Among 10 crystals that contain copper, one with a bulk modulus of 114 GPa within 1 GPa is sought. Candidates are calculated one after the other with EAM using LAMMPS 22 Jul 2025.

The volume per atom of each candidate is known from earlier calculations and is listed in the following table.

| candidate | structure | volume per atom (Å³) |
|---|---|---|
| Cu6Pt | R-3m | 12.1 |
| FeNi2Cu | R3m | 11.3 |
| FeCoNiCu | Pmm2 | 11.4 |
| CuAg6Pt7 | Amm2 | 15.4 |
| CuAg | R-3m | 14.9 |
| CoCu2Ag | P2/m | 13.3 |
| Co5CuAg6 | P3m1 | 14.4 |
| Co2NiCu2 | Imm2 | 11.3 |
| Ti7Al4Cu3 | P4mm | 16.2 |
| Cu2AgAu | Pmm2 | 14.7 |

Earlier results for crystals that contain copper show that those with a larger volume per atom mostly have a lower bulk modulus. This tendency guides the choice of candidates here.

The first candidate is Co2NiCu2, with a bulk modulus of 158 GPa. The result is above the target, which points to a crystal with a larger volume per atom. For CuAg, with a volume per atom of 14.9 Å³, the value obtained is 114 GPa. As this value is within the tolerance of the target, the search is concluded, and this crystal is the one sought.